**Search over pressure for a target density in Ba2ZrTiO6 (P4/mmm)**

We looked for the pressure at which Ba2ZrTiO6 (P4/mmm) has a density of 6.213 g/cm³, to within 0.020 g/cm³, using PET-MAD-S 1.6 in UPET 0.3.1. Runs were only possible at 0, 2.5, 5 and 10 GPa.

A first run was made at 0 GPa and gave 6.123 g/cm³.

Because pressure raises the density and the last result was too low, the next setting followed directly: 2.5 GPa. Its run gave 6.216 g/cm³.

It lay within the tolerance, and the search stopped there.